Calculations with HSE06 in VASP are used to identify which of 9 crystals of space group Pmc2_1 has a minimum direct gap of 1.395 eV, to within 0.100 eV. They are done one candidate at a time. Before the present calculations, all structures were relaxed with r2SCAN.

The candidates and their known mean atomic mass are as follows.

| candidate | mean atomic mass (u) |
|---|---|
| ZnGaNO | 41.28 |
| B2PN | 16.65 |
| HgCdTe2 | 142.05 |
| AlGaPN | 35.42 |
| AlBPN | 20.69 |
| GaAlN2 | 31.18 |
| ZnInNO | 52.55 |
| ZnAlNO | 30.59 |
| HfSiC2 | 57.65 |

The choice is guided by earlier results for crystals of space group Pmc2_1, which show that those with a higher mean atomic mass mostly have a smaller minimum direct gap.

For GaAlN2, taken first, the result is 4.388 eV.

Too high. We move to a higher mean atomic mass and take HfSiC2, whose mean atomic mass is 57.65 u. The result is 1.152 eV.

A linear estimate from the last two results suggests a mean atomic mass of about 55.66 u. The closest remaining candidate is ZnInNO, at 52.55 u, which yields 1.345 eV.

This crystal is therefore the one that was sought, and the search ends here.